The task is to determine the pressure that brings the density of ReWO6 (P4/mmm) to 7.132 g/cm³ ± 0.020 g/cm³, by calculations with PET-OMat-S in UPET. Only the settings 0, 4, 8 and 12 GPa can be computed.

The first run, at 0 GPa, gives 6.902 g/cm³. It is established that pressure raises the density. With the value so far too low, the search continues at 8 GPa. The result is 7.134 g/cm³. The search ends here, after two runs. The result is within the tolerance. By interpolation between the runs, the value of exactly 7.132 g/cm³ falls at about 7.93 GPa.